## Looking among crystals of space group P-3m1 that contain gold for a given Fermi velocity

I go through 9 crystals of space group P-3m1 that contain gold one by one, calculating the Fermi velocity with PBE in FLEUR MaX-R8.1, until one is within 0.200 ×10⁵ m/s of 12.772 ×10⁵ m/s. The structures were relaxed beforehand with PBEsol, not with the method used here. Known mean atomic mass of each candidate:

```
candidate  mean atomic mass (u)
CuAuSb2                     126
AgAu3                       175
AuSn2Bi                     161
CuAu2                       152
AgAu2                       167
AlAuSn2                     115
InAg2Au                     132
AgAuO2                       84
InCu2Au                     110
```

I go by a trend from earlier results for crystals of space group P-3m1 that contain gold: the ones with a higher mean atomic mass mostly also have a higher Fermi velocity.

First candidate: AuSn2Bi. Its Fermi velocity comes out as 9.446 ×10⁵ m/s. Below target, so I go to AgAu3, with a higher mean atomic mass of 175 u, and get 12.716 ×10⁵ m/s. This is the crystal sought. Search finished after two runs.